**Finding the strain along [010] under uniaxial stress that gives HfMo2N3 (C2/m) a chosen uniaxial stress**

The strain along [010] under uniaxial stress is varied until the uniaxial stress of HfMo2N3 (C2/m), calculated with PBE in Quantum ESPRESSO, lies within 0.600 GPa of 3.181 GPa. The choice is limited to -1.6, -0.8, +0.8 and +1.6 %, since runs are possible only there.

Starting at -0.8 %, the value is -3.058 GPa.

The value so far is too low. Since more stretching needs more tensile stress, the next setting is +0.8 %, which gives 3.062 GPa.

That is close enough to 3.181 GPa. The search needed two runs in all.